The band gap of CaLi2SiO4 (I-42m) should reach 5.454 eV within 0.030 eV. The pressure is varied to find the point. Method: PBEsol, program: the unnamed code. The available settings are 0, 2.5, 5, 7.5 and 10 GPa. No others can be run.

First setting 0 GPa. The value comes out as 5.364 eV. An extreme setting was used for the first run. The value it gave was too low. The search can only move one way from there. 5 GPa came next. It gave 5.673 eV. A straight line through the last two runs reaches the target at about 1.5 GPa. The nearest available setting is 2.5 GPa. It gives 5.524 eV. No setting reaches the target of 5.454 eV. The neighbouring settings 0 GPa and 2.5 GPa give results on either side of it. Neither result is within the tolerance. The closer one is 2.5 GPa, with 5.524 eV. A straight line between the two results reaches the target at about 1.4 GPa.